## Volume per atom of TiFe2BiO6 (R3) as a function of strain along [0001] under uniaxial stress

At which strain along [0001] under uniaxial stress does the volume per atom of TiFe2BiO6 (R3) reach 11.266 Å³, within 0.006 Å³? PBEsol calculations in VASP 6.6.1 are used to find out. No settings other than -2.4, -1.6, -0.8 and 0 % can be run.

A first calculation at −1.6 % returns 11.189 Å³. Because stretching a crystal usually gives it more volume, a value that is too low points to 0 % as the next setting. That run gives 11.269 Å³. This meets the target within the tolerance, which ends the search.